Question: which of these 15 crystals that contain gallium reaches a band gap of 1.63 eV, within 0.10 eV? We answer it with MS2 in GPAW, one candidate per run. Structure relaxation was a separate step. It used another method, r2SCAN.

The mean atomic mass of each candidate is already known. It is listed below.

| candidate | structure | mean atomic mass (u) |
|---|---|---|
| AlGa2As3 | Imm2 | 65.20 |
| AlGa2In3N6 | Amm2 | 49.58 |
| Al3Ga3Sb4As2 | Pmm2 | 77.25 |
| CsGaCl3 | cubic perovskite | 61.80 |
| AlGaBN3 | P3m1 | 24.92 |
| Nb6GaSn | Pm-3 | 93.23 |
| AlGaAg2Se4 | I-4 | 78.54 |
| GaSb | rock salt | 95.74 |
| Sc2GaInS6 | R3 | 46.68 |
| Ga5As4P | Imm2 | 67.93 |
| Ga3AlN4 | Cm | 36.52 |
| Al3Ga3As2P4 | Pmm2 | 46.99 |
| Nb3Ga | Pm-3n | 87.11 |
| Ga2InSbAs2 | Imm2 | 87.64 |
| AlGa4As5 | R3m | 68.05 |

Earlier results for crystals that contain gallium show a pattern. Those with a higher mean atomic mass mostly have a smaller band gap. This guides our choice. We start with Nb6GaSn. Its band gap comes out as 0.00 eV. The result is too low, so we go to a lower mean atomic mass. The next candidate is CsGaCl3 (mean atomic mass 61.80 u). We get 0.00 eV. This falls short. We try AlGaBN3, with a lower mean atomic mass of 24.92 u. It gives 3.18 eV. A straight line through the last two results puts the target at a mean atomic mass of about 42.90 u. Of the crystals left, Sc2GaInS6 comes nearest, with 46.68 u. It gives 1.98 eV. We draw a straight line through the last two results. It points to a mean atomic mass of about 53.03 u. The closest remaining crystal is AlGa2In3N6 (49.58 u). Its result is 0.62 eV. The value is below the target. So the next crystal should have a lower mean atomic mass. Al3Ga3As2P4 has 46.99 u, and it gives 1.63 eV. The search ends here, after six runs. This is the crystal we looked for.